Which of 10 crystals that contain gold has an elastic constant C12 of 100.6 GPa, within 2.0 GPa? We calculate the elastic constant C12 one candidate at a time with MACE-MPA-0 in MACE 0.3.16.

The candidates and their formation energy, as obtained in earlier calculations, are:

```
candidate              formation energy (eV/atom)
Zr2CoAuSn2 (R3m)                           -0.551
InNi2AuSb (P3m1)                           -0.165
LiAu8 (I4/mmm)                             -0.155
GdAuSb2 (P4/nmm)                           -0.678
Zn4CdAu2Ir (R-3m)                          -0.116
Fe3Au (Cu3Au type)                          0.140
GaAuGeTe4 (I-4)                            -0.186
AuRhSn2 (P-3m1)                            -0.354
AlNi2AuSb2 (R3m)                           -0.243
MgAlAu (half-Heusler)                      -0.408
```

Among crystals that contain gold, previous calculations indicate that those with a higher formation energy tend to have a higher elastic constant C12. The search uses this trend.

We start with AuRhSn2, which gives 90.3 GPa.

The result falls short of the target. We turn to AlNi2AuSb2, whose formation energy is higher at -0.243 eV/atom, and obtain 75.1 GPa.

AlNi2AuSb2 departs from the rule of thumb, as its result lies further from the target. Factors beyond formation energy play a role. To raise the result, the search moves to a higher formation energy with Zn4CdAu2Ir (-0.116 eV/atom), which gives 100.0 GPa.

No further candidates need to be examined, since this crystal meets the tolerance.